## A screen of crystals of space group Fm-3m that contain strontium for a chosen lattice parameter a

The question was which of 11 crystals of space group Fm-3m that contain strontium had a lattice parameter a of 9.6845 Å, within 0.0800 Å. We calculated the lattice parameter a one candidate at a time, with PBEsol in Quantum ESPRESSO.

Each candidate came with a known mean atomic mass, shown below.

```json
[
  {"candidate": "Sr2HfGeO6", "mean atomic mass (u)": 52.24},
  {"candidate": "Sr6GeO8", "mean atomic mass (u)": 48.42},
  {"candidate": "Sr2CrFeSe6", "mean atomic mass (u)": 75.69},
  {"candidate": "Sr2TiTaO6", "mean atomic mass (u)": 50.01},
  {"candidate": "Ba3Sr", "mean atomic mass (u)": 124.90},
  {"candidate": "Sr2LiReO6", "mean atomic mass (u)": 46.44},
  {"candidate": "Sr2VGaO6", "mean atomic mass (u)": 39.19},
  {"candidate": "Sr2SnPbO6", "mean atomic mass (u)": 59.71},
  {"candidate": "Sr2NbGaO6", "mean atomic mass (u)": 43.39},
  {"candidate": "Sr2FeMoO6", "mean atomic mass (u)": 42.30},
  {"candidate": "Sr2TaGaO6", "mean atomic mass (u)": 52.19}
]
```

Among crystals of space group Fm-3m that contain strontium, a higher mean atomic mass had mostly gone with a larger lattice parameter a in earlier results. We used this to choose. The first candidate was Sr2LiReO6. Its lattice parameter a came out as 7.7978 Å. Below the target. A crystal with a higher mean atomic mass was needed. We took Sr2CrFeSe6 (75.69 u), which gave 9.7066 Å. This was the one. It met the target of 9.6845 Å, and the search ended after two runs.